### Selecting from crystals that contain lead for a required bulk modulus

The aim is to find which of 15 crystals that contain lead has a bulk modulus of 133.67 GPa to within 4.00 GPa. Candidates are taken one at a time and calculated with PET-OMat-S in UPET. Earlier calculations provide the formation energy of every candidate, as summarized in the following table.

| candidate | structure | formation energy (eV/atom) |
|---|---|---|
| Si3Ge2Pb3C4 | Cm | 0.71 |
| La5Pb3Br | P6_3/mcm | -0.88 |
| Co2SnPb3 | Fmm2 | 0.23 |
| Si4GePb2C5 | Cm | 0.52 |
| Li6ScPb | R-3m | -0.04 |
| CdPbS2 | C2/m | -0.51 |
| CdPbAsP | Cc | 0.06 |
| AuRhPb4 | I422 | -0.05 |
| Pb4TeS3 | Pm-3m | -0.45 |
| Ge2PbC3 | P3m1 | 0.86 |
| NaPbSb | P4/nmm | -0.17 |
| SnPb2Te2Se | P-3m1 | -0.42 |
| GeSn4PbTe6 | C2/m | -0.27 |
| TlIr2Pb2 | P-3m1 | 0.35 |
| Ni3Pb2 | R-3m | 0.11 |

Earlier results for crystals that contain lead show that those with a higher formation energy mostly also have a higher bulk modulus. We used this to guide the choice of candidates.

Our first candidate, La5Pb3Br, gives a bulk modulus of 46.87 GPa.

Since the value is too low, the next choice is Co2SnPb3, with a higher formation energy of 0.23 eV/atom. Its result is 63.04 GPa.

The result is below the target. We therefore pick Si3Ge2Pb3C4, whose formation energy is higher at 0.71 eV/atom, and obtain 74.55 GPa.

Too low, so we move to a higher formation energy. The candidate Ge2PbC3 has 0.86 eV/atom and gives 130.90 GPa.

That matches the target of 133.67 GPa, and the search stops after four runs.